Out of 11 crystals of space group Immm, the search looks for one with a Fermi velocity of 13.2 ×10⁵ m/s ± 0.4 ×10⁵ m/s. Each candidate is calculated in turn with PBE in VASP.

The table below lists, for each candidate, the mean nearest-neighbour distance obtained in earlier calculations.

```
candidate  mean nearest-neighbour distance (Å)
RhRu2                                     2.67
AlW3                                      2.69
ZrNbGe2                                   2.70
Ni2Pd                                     2.55
W3Mo                                      2.75
CdAg2                                     2.97
Al2Ga                                     2.84
NiCu2                                     2.52
TiTaSi2                                   2.58
Pt2Mo                                     2.75
Pt2Ru                                     2.73
```

The choice of candidate is guided by earlier results for crystals of space group Immm: where the mean nearest-neighbour distance is larger, the Fermi velocity is mostly higher as well.

The first candidate is Ni2Pd, with a Fermi velocity of 2.3 ×10⁵ m/s.

This result is too low. A crystal with a larger mean nearest-neighbour distance is therefore next. This is CdAg2, with a mean nearest-neighbour distance of 2.97 Å. It gives 13.1 ×10⁵ m/s.

This crystal is the one that was sought, and the search ends here.